We search for the thickness of a film with (11-20) faces at which the ionisation energy of Al3SbAs2 (P3m1) reaches 5.022 eV within 0.009 eV, computing each run with PBE in CP2K 2026.2. Before these calculations, we relax the crystal structures with r2SCAN. Runs are possible only at 4.1, 6.2, 8.3 and 10.3 Å, and the search therefore stays within this set.

We begin with a run at 6.2 Å. It gives 5.041 eV.

This is too high, and one run does not show which way to go, so we make a second run at 8.3 Å. It gives 5.018 eV. With this result inside the tolerance around the target of 5.022 eV, the search concludes after two runs.